Finding the pressure that gives CoSi2 (fluorite) a chosen electron mean free path at 300 K

The question is at which pressure the electron mean free path at 300 K of CoSi2 (fluorite) reaches 12.6 nm, within 0.1 nm. Calculations with r2SCAN in the unnamed code answer it. The available runs are limited to 0, 5, 10, 15 and 20 GPa.

A first run is made at 5 GPa. The result is 11.9 nm. This is below the target. A second run, at 10 GPa, is needed to find the direction. It gives 12.6 nm. That is within the tolerance, so no further run is needed.